For 13 films that contain oxygen, the question is which one has an electron affinity of 1.615 eV, give or take 0.100 eV. The electron affinity of each candidate is calculated in turn with LDA in Quantum ESPRESSO 7.5. Earlier calculations give the mean nearest-neighbour distance for every candidate, as listed here.

```json
[
  {"candidate": "ZnO(100)", "crystal structure": "P4_2/mnm", "film": "8.3 Å", "mean nearest-neighbour distance (Å)": 1.868},
  {"candidate": "LaYSc2O6(010)", "crystal structure": "Cm", "film": "6.8 Å", "mean nearest-neighbour distance (Å)": 2.028},
  {"candidate": "GaAgO2(11-20)", "crystal structure": "P3m1", "film": "6.2 Å", "mean nearest-neighbour distance (Å)": 1.915},
  {"candidate": "CsKO(110)", "crystal structure": "half-Heusler", "film": "7.0 Å", "mean nearest-neighbour distance (Å)": 2.678},
  {"candidate": "ZrTiO4(100)", "crystal structure": "I-4m2", "film": "7.7 Å", "mean nearest-neighbour distance (Å)": 1.894},
  {"candidate": "YCoO3(11-20)", "crystal structure": "R-3c", "film": "5.3 Å", "mean nearest-neighbour distance (Å)": 1.913},
  {"candidate": "LiTaO3(11-20)", "crystal structure": "R3c", "film": "10.2 Å", "mean nearest-neighbour distance (Å)": 1.884},
  {"candidate": "NaNbO3(11-20)", "crystal structure": "R3c", "film": "10.8 Å", "mean nearest-neighbour distance (Å)": 1.954},
  {"candidate": "AgTcO4(001)", "crystal structure": "I4_1/a", "film": "11.1 Å", "mean nearest-neighbour distance (Å)": 1.837},
  {"candidate": "WPbO4(001)", "crystal structure": "I4_1/a", "film": "8.7 Å", "mean nearest-neighbour distance (Å)": 1.906},
  {"candidate": "ZnCdO2(11-20)", "crystal structure": "R3m", "film": "10.0 Å", "mean nearest-neighbour distance (Å)": 1.953},
  {"candidate": "MgO(001)", "crystal structure": "rock salt", "film": "8.3 Å", "mean nearest-neighbour distance (Å)": 2.075},
  {"candidate": "CdSnO3(0001)", "crystal structure": "R-3", "film": "4.9 Å", "mean nearest-neighbour distance (Å)": 2.062}
]
```

Guided by earlier results for films that contain oxygen, the search assumes that a larger mean nearest-neighbour distance mostly means a smaller electron affinity.

For AgTcO4(001), the first candidate, the result is 6.058 eV. With the result too high, CsKO(110) follows, having a larger mean nearest-neighbour distance of 2.678 Å. It gives 1.637 eV. Here the search is complete. This is the crystal that matches 1.615 eV.